## Finding the biaxial strain in the (010) plane at which Si (C2/m) reaches a target band gap

For Si (C2/m), a band gap of 0.501 eV is wanted, within 0.040 eV. The biaxial strain in the (010) plane that gives it is found from r2SCAN calculations in the unnamed code. Available settings: 0, +1.2, +2.4 and +3.6 %. No other settings can be run.

The search is started at +2.4 %. The result is 0.746 eV. The value is too high. Which way to go cannot be told from one run. A second run at +3.6 % gives 0.837 eV.

The last two runs are joined by a straight line. It meets the target at about −0.8 %. At 0 %, the nearest setting, 0.407 eV is found. From a linear estimate, the target is expected near +0.8 %. So +1.2 % is used, as the closest setting. The result is 0.585 eV. Between 0 % and +1.2 %, no further settings are available. The target of 0.501 eV falls between their results, but neither is within the tolerance. The closer value, 0.585 eV, is given by +1.2 %. By a straight line between the two results, the target would be reached at about +0.6 %.

A summary of every run is given in the following table, in the order of calculation.

| strain (%) | band gap (eV) |
|---|---|
| 2.4 | 0.746 |
| 3.6 | 0.837 |
| 0 | 0.407 |
| 1.2 | 0.585 |